### Share of Si replaced by Ge required for a given lattice parameter a in ZrSi2 (Cmcm)

Calculations with PBE in the unnamed plane-wave code locate the share of Si replaced by Ge that brings the lattice parameter a of ZrSi2 (Cmcm) to 3.7045 Å, within 0.0020 Å. Results are available solely for 0, 5, 12.5 and 25 %.

Run one, at 25 %, gives 3.7410 Å. A value above the target at the outermost setting leaves settings on one side only. The next, 12.5 %, yields 3.7233 Å. Continuing in the same direction to 5 % gives 3.7129 Å.

The last step went the right way but not far enough, so 0 % is next, giving 3.7043 Å. The result matches the target of 3.7045 Å within the tolerance, so the search ends after four runs. The exact target of 3.7045 Å corresponds, by interpolation, to about 0.12 %.